# Which biaxial strain in the (10-10) plane gives WC (WC type) the required maximum zone-centre phonon frequency without LO shift

The task is to find the biaxial strain in the (10-10) plane at which the maximum zone-centre phonon frequency without LO shift of WC (WC type) reaches 606.1 cm⁻¹, within 1.0 cm⁻¹. r2SCAN calculations in the unnamed code provide the answer. The available runs cover 0, +0.75, +1.5 and +2.25 % and no settings in between.

Starting at 0 %, the result is 617.7 cm⁻¹. The search opens at the extreme end of the range, and the result there is too high. That leaves settings on one side only. We run +0.75 % next and obtain 609.6 cm⁻¹. The direction is right and the step too small. A run further on, at +1.5 %, yields 603.6 cm⁻¹. The available settings do not include one that hits the target. Settings +0.75 % and +1.5 % are adjacent and their results enclose 606.1 cm⁻¹, but both miss the tolerance. Setting +1.5 % gives the closer value, 603.6 cm⁻¹. A straight line through the two results crosses the target at about +1.19 %.